Target: a density of 5.8 g/cm³ for CdSe (zinc blende), within 0.1 g/cm³. Setting varied: pressure. Method: PBEsol in Quantum ESPRESSO 7.5. The data set covers 0, 2, 4, 6 and 8 GPa and no other settings.

Run 1 is at 0 GPa. The result is 5.6 g/cm³.

Because pressure raises the density, a value that is too low calls for a move to 2 GPa. The run with 2 GPa gives 5.8 g/cm³. This is close enough to 5.8 g/cm³. The search is complete.